The question is what biaxial strain in the (100) plane brings the density of NiPt3Si2Ge2 (Pm) to 11.185 g/cm³, give or take 0.020 g/cm³. It is settled by PET-OMat-S calculations in UPET. The choice is restricted to 0, +1, +2 and +3 %.

First run at 0 %: the result is 11.400 g/cm³. The value so far is too high. Since stretching a crystal usually lowers its density, the next setting is +2 %, on the side this points to. It gives 11.183 g/cm³.

The result is within the tolerance. The search is complete after two runs. By interpolation, the setting for exactly 11.185 g/cm³ is about +1.98 %.